## BaCaHf2O6 (P4/mmm): the pressure for a given lattice parameter a

This search looks for the pressure that gives BaCaHf2O6 (P4/mmm) a lattice parameter a of 5.8573 Å ± 0.0050 Å. The runs are made with PBE in GPAW. Runs are possible only at 0, 3, 6 and 9 GPa.

The first run is at 0 GPa and gives 5.8956 Å. So far the value is too high. It is known that pressure usually shortens the lattice parameters. This points to 6 GPa as the next setting. The result is 5.8284 Å. By a straight line through the last two results, the target lies at about 3.4 GPa. The nearest setting available is 3 GPa. There the result is 5.8607 Å. This is within the tolerance. The search ends.

The table lists each run described above, in order.

```
pressure (GPa)   a (Å)
0               5.8956
6               5.8284
3               5.8607
```